We search 8 crystals that contain iridium for one with a volume per atom of 15.013 Å³ (to within 0.200 Å³), calculating candidates one by one with MACE-MPA-0 in MACE 0.3.16.

The table below gives the known mean atomic mass of every candidate.

```
candidate      structure  mean atomic mass (u)
PtIr              P4/mmm                 193.7
AlIr2Si2           P-3m1                  93.5
IrO2                Pa-3                  74.7
NbIr2RuO8           Imm2                  58.9
CaZrIr6Si4        P6/mmm                 116.4
Al5CoIr               Cm                  55.2
TiIrAs      half-Heusler                 105.0
NbIr2Mo5           P-4m2                 119.6
```

For crystals that contain iridium, earlier results suggest that the volume per atom is mostly larger where the mean atomic mass is higher, and the search follows this trend. IrO2 comes first, and its volume per atom is 10.179 Å³. The value is too low, and PtIr, having a higher mean atomic mass of 193.7 u, is therefore examined. It gives 14.912 Å³. That matches the target of 15.013 Å³, so this is the crystal sought.